Which of 14 films that contain gallium has a band gap of 0.794 eV within 0.090 eV? To answer this, the band gap was calculated candidate by candidate using LDA in VASP.

Earlier calculations give the following values of the mean nearest-neighbour distance for the candidates.

| candidate | crystal structure | film | mean nearest-neighbour distance (Å) |
|---|---|---|---|
| Mn3Ga(0001) | P6_3/mmc | 8.1 Å | 2.3539 |
| Al2Ga2In2As5P(11-20) | – | 8 Å, P at the surface | 2.4261 |
| GaInSbAs(11-20) | R3m | 4.3 Å | 2.4999 |
| La2AlGaO6(11-20) | R-3 | 8.1 Å | 1.9602 |
| Ga3SbAsP(11-20) | P3m1 | 8.0 Å | 2.4033 |
| GaIn2AsP2(010) | Imm2 | 18.3 Å | 2.4171 |
| Ga2O3(100) | C2/m | 11.8 Å | 1.8513 |
| GaP(0001) | R-3m | 6.3 Å | 2.2285 |
| ScAl2GaN4(110) | – | 8 Å, Ga at the surface | 2.0358 |
| AlGa4P5(11-20) | R3m | 7.6 Å | 2.3143 |
| AlGaO3(001) | C2/m | 5.5 Å | 1.8938 |
| AlGa4As3P2(11-20) | R3m | 5.9 Å | 2.3727 |
| GaAlN2(11-20) | P3m1 | 9.4 Å | 1.8520 |
| GaInAsP(11-20) | R3m | 8.1 Å | 2.4084 |

Within films that contain gallium, earlier results link a larger mean nearest-neighbour distance to a smaller band gap in most cases. The candidates were chosen on this basis.

1. First, ScAl2GaN4(110) was calculated. The result is 1.187 eV.
2. To lower the result, a candidate with a larger mean nearest-neighbour distance was selected: AlGa4P5(11-20), with 2.3143 Å. It gives 1.087 eV.
3. Too high. Moving to a larger mean nearest-neighbour distance, the next candidate is Ga3SbAsP(11-20) (2.4033 Å), which yields 0.749 eV.

With this result within the tolerance, the search is complete. It required three runs.